Screening of crystals that contain selenium for a target band gap

PBE+D3(BJ) calculations in CP2K are used to identify, among 13 crystals that contain selenium, a crystal whose band gap equals 1.642 eV within 0.070 eV. One candidate is calculated at a time. The geometries used here were obtained from an earlier relaxation with PBEsol.

The candidates are listed below together with their known mean atomic masses.

```
candidate,structure,mean atomic mass (u)
InAuSeS,R3m,105.7
InCuSeS,R3m,72.3
MgSe2O5,C2/c,32.8
RbLiSe2,P6_3/mmc,62.6
InAgSeS,R3m,83.4
Zn2SeS,Pmc2_1,60.4
Al2CuAgSe4,I-4,67.7
MgPb2SeS2,Imm2,97.0
Zn2CdTeSe2,P3m1,88.1
Zn2Cd2TeSe2S,P3,84.1
Na2Li2SeO,R3m,25.8
Zn3Cd2HgSe6,P3m1,91.3
AlInAg2Se4,I-42m,84.2
```

The choice of candidates is guided by earlier results for crystals that contain selenium, in which those with a higher mean atomic mass mostly show a smaller band gap.

The search begins with InAgSeS, for which a band gap of 0.000 eV is calculated. The result lies below the target, and the next candidate is therefore MgSe2O5, whose mean atomic mass is lower at 32.8 u. A value of 3.236 eV is obtained. Linear estimation based on the last two results indicates a mean atomic mass of roughly 57.7 u. The candidate nearest to this, Zn2SeS at 60.4 u, results in 1.709 eV. Zn2SeS gives 1.709 eV and thus meets the target, so no further candidates are calculated after three runs.